Finding a crystal with a set minimum optical phonon frequency among crystals that contain phosphorus

This section searches 10 crystals that contain phosphorus for a minimum optical phonon frequency of 179 cm⁻¹, within 6 cm⁻¹. Each candidate is calculated in turn with LDA in VASP 6.6.1. The following table gives the bulk modulus of each candidate. The values come from earlier calculations.

| candidate | bulk modulus (GPa) |
|---|---|
| In3SbAsP (Imm2) | 57.72 |
| BiPS4 (I-4) | 37.62 |
| B3SbAsP (Imm2) | 140.22 |
| Al2In3AsP4 (R3m) | 74.71 |
| Al4AsP3 (Amm2) | 85.87 |
| Ga3SbAsP (Imm2) | 71.18 |
| Al3SbAsP (Imm2) | 71.72 |
| Al3PN2 (Imm2) | 151.58 |
| LiZnP (half-Heusler) | 76.58 |
| Al3As2P (P3m1) | 79.76 |

For crystals that contain phosphorus, earlier results link bulk modulus and minimum optical phonon frequency. A higher value of one mostly comes with a higher value of the other. The choice of candidates follows this.

Candidate 1 is Ga3SbAsP, with a minimum optical phonon frequency of 59 cm⁻¹. The target is higher than this. A higher bulk modulus is needed. B3SbAsP, with 140.22 GPa, yields 139 cm⁻¹. This is below the target. The next crystal is Al3PN2, whose bulk modulus of 151.58 GPa is higher. It gives 182 cm⁻¹. The target of 179 cm⁻¹ is reached within the tolerance. This crystal is the answer, found after three runs.